Among 10 crystals of space group R-3m that contain copper, we look for one whose elastic constant C11 lies within 3 GPa of 258 GPa. The calculations use LAMMPS 22 Jul 2025 at the EAM level, one candidate at a time.

Earlier calculations give the following values of volume per atom for the candidates.

```
candidate,volume per atom (Å³)
Zr2FeCu3,13.97
CoCu3,11.65
CoCu,11.44
Ni2Cu5,11.61
Cu4Pt,12.25
Cu3Ag2,14.38
CoNiCu2,11.38
AlNi2Cu4Pt,12.29
Co2Cu2Ag,12.92
FeCu,11.85
```

In earlier results for crystals of space group R-3m that contain copper, crystals whose volume per atom is larger mostly have an elastic constant C11 that is lower. This trend steers the search.

1. The first candidate is Co2Cu2Ag, with a calculated elastic constant C11 of 189 GPa.
2. As the value falls short of the target, a crystal with a smaller volume per atom is chosen next. This is CoNiCu2, at 11.38 Å³, and the result is 260 GPa.

This is the crystal the search was looking for, so it ends here.